Of 10 crystals that contain hafnium, one was sought with a linear thermal expansion coefficient at 300 K of 6.48 ×10⁻⁶/K, within 0.10 ×10⁻⁶/K. The linear thermal expansion coefficient at 300 K was calculated candidate by candidate, using PBEsol in Quantum ESPRESSO.

Earlier calculations had given the formation energy for every candidate. These values are listed below.

| candidate | formation energy (eV/atom) |
|---|---|
| HfTiN2 (P4/mmm) | −1.92 |
| HfRu (CsCl type) | −0.77 |
| ScHf3N4 (Pm-3m) | −2.05 |
| HfGeO4 (I4_1/a) | −2.73 |
| Hf2VB6 (R-3m) | −0.92 |
| HfZn3 (Cu3Au type) | −0.20 |
| Zr2HfCN2 (I4/mmm) | −1.68 |
| HfIr3 (Cu3Au type) | −0.79 |
| HfNiSi (half-Heusler) | −0.84 |
| HfGeO4 (I4_1md) | −2.60 |

Previous results for crystals that contain hafnium had shown that the linear thermal expansion coefficient at 300 K was mostly larger where the formation energy was higher. This was used to pick candidates. Run 1 was on Hf2VB6. The linear thermal expansion coefficient at 300 K came to 5.25 ×10⁻⁶/K. Result too low. Moved to a higher formation energy with HfZn3 (−0.20 eV/atom): 12.90 ×10⁻⁶/K. From a straight line through the last two points, the target lay at a formation energy of about −0.80 eV/atom. HfIr3, at −0.79 eV/atom, was the closest match left, and it gave 6.45 ×10⁻⁶/K. Its result lay within the tolerance, so this was the crystal looked for. The search ended after three runs.